## Screening crystals that contain antimony for a set shear modulus

Here we ask which of 16 crystals that contain antimony comes within 1.0 GPa of a shear modulus of 28.8 GPa. Calculations with PET-OMat-S in UPET are run for one candidate after another. For each candidate, the mean nearest-neighbour distance is already known from earlier calculations. The values are collected in the following table.

```
candidate	structure	mean nearest-neighbour distance (Å)
In6Sb3As2P	P3m1	2.7259
CrCoSb4	P2/m	2.5914
AlGaSbP	Pmm2	2.4909
BaHfBiSb	R3m	3.1109
Y2AgAuSb4	P-4m2	3.0263
In8SbP7	Cm	2.5917
AlGa2In3Sb3As3	P31m	2.6509
MnNi2Sb	P4_2/mmc	2.5917
AlGa6Sb7	R3m	2.6911
Al3SbAsP	Imm2	2.4889
Ni3Sn3Sb	Cm	2.5994
B3BiSbAs	P3m1	2.1953
MnPtSb	P-43m	2.6875
YSb	zinc blende	3.0124
AlGa3Sb2As2	Pm	2.5361
SrHfSb2	R-3m	3.0397
```

We can use what earlier results tell us about crystals that contain antimony. In these, the ones with a larger mean nearest-neighbour distance mostly have a lower shear modulus, and this steers the search.

1. The first candidate is AlGa2In3Sb3As3, and its shear modulus comes out at 21.0 GPa.
2. That is too low, so next we take a crystal with a smaller mean nearest-neighbour distance: AlGa3Sb2As2, whose mean nearest-neighbour distance is 2.5361 Å. It gives 33.2 GPa.
3. From a straight line through the previous two results, the target should sit at a mean nearest-neighbour distance near 2.5775 Å. The best match left is CrCoSb4, whose mean nearest-neighbour distance is 2.5914 Å, and it gives 45.6 GPa.
4. Here the rule of thumb did not hold, since CrCoSb4 moved the result away from the target. The mean nearest-neighbour distance is only part of the picture, and the search continues. We are too high, which points to a crystal with a larger mean nearest-neighbour distance. With 2.5917 Å, In8SbP7 fits, and it gives 28.3 GPa.

This is the crystal that meets the target, found after four runs.